The question here is which of 10 crystals that contain fluorine has a density of states near the Fermi level of 0.14 states/eV per atom to within 0.02 states/eV per atom. We calculate the density of states near the Fermi level candidate by candidate with LDA, using GPAW 26.7.0. Structural relaxation was carried out separately, with r2SCAN, ahead of these calculations.

The mean atomic mass is already known for every candidate and is listed below.

| candidate | structure | mean atomic mass (u) |
|---|---|---|
| NaHgF2 | R-3m | 65 |
| Cs2SeBrF6 | Fm-3m | 54 |
| Ag2F | CdI2 type | 78 |
| NbNF | Pmn2_1 | 42 |
| BaCuF3 | cubic perovskite | 52 |
| ZrCuF6 | Fm-3m | 34 |
| Cs2TeBrF6 | Fm-3m | 59 |
| HfTiF6 | Fm-3m | 43 |
| Cs2SBrF6 | Fm-3m | 49 |
| ZrCoF6 | Fm-3m | 33 |

Earlier results for crystals that contain fluorine show that those with a higher mean atomic mass mostly have a lower density of states near the Fermi level, and we use this to guide the choice among them. Calculating HfTiF6 first, we find a density of states near the Fermi level of 0.70 states/eV per atom. The value lies above the target, so we move to Ag2F, whose higher mean atomic mass of 78 u should help. It gives 0.13 states/eV per atom. The result falls within the tolerance, so this is the crystal the search was after.